# Finding the biaxial strain in the (10-10) plane that gives InGaZnO4 (R3m) a chosen band gap

We look for the biaxial strain in the (10-10) plane that brings the band gap of InGaZnO4 (R3m) to 1.718 eV, allowing a tolerance of 0.005 eV. The calculations use r2SCAN in VASP. Calculations are available only at -1, -0.5, 0, +0.5 and +1 %, so the answer has to be one of these settings.

The first run, at +1 %, gives 1.634 eV. 0 % comes next, because the first run sat at an extreme of the range and fell short. It gives 1.720 eV. This lies within the tolerance, so 1.718 eV counts as reached after two runs in total. Interpolation between the calculated points puts the setting for exactly 1.718 eV at about +0.023 %.